This page records a search for the biaxial strain in the (001) plane that gives AlBN2 (P-4m2) a minimum direct gap of 2.965 eV, within 0.006 eV. All runs were made with PBEsol in GPAW. Runs can be performed at the following settings only: -1.5, -1, -0.5 and 0 %.

First, −1 % is tried. This gives 3.001 eV. This lies above the target. To see which way to go, a second run is made at 0 %, which gives 2.922 eV. Linear estimation from the last two runs points to about −0.54 %, so −0.5 % is used as the nearest setting. This yields 2.961 eV. The result lies close enough to the target, and no further runs are needed. In total, three runs were made.